## Which pressure yields the wanted lattice parameter b in Sr2CrN3 (P-1)

Which pressure gives Sr2CrN3 (P-1) a lattice parameter b of 5.86 Å? A deviation of up to 0.01 Å is accepted. The lattice parameter b is calculated with r2SCAN in VASP. Runs are possible only at 0, 3, 6 and 12 GPa.

The first run, at 0 GPa, gives 5.97 Å. The value so far is too high. Since pressure usually shortens the lattice parameters, the next setting is 3 GPa. It gives 5.91 Å.

By a linear estimate, the target lies at about 5.5 GPa. The closest available setting is 6 GPa, and it gives 5.86 Å. This meets the target, 5.86 Å, within the tolerance. The search took three runs.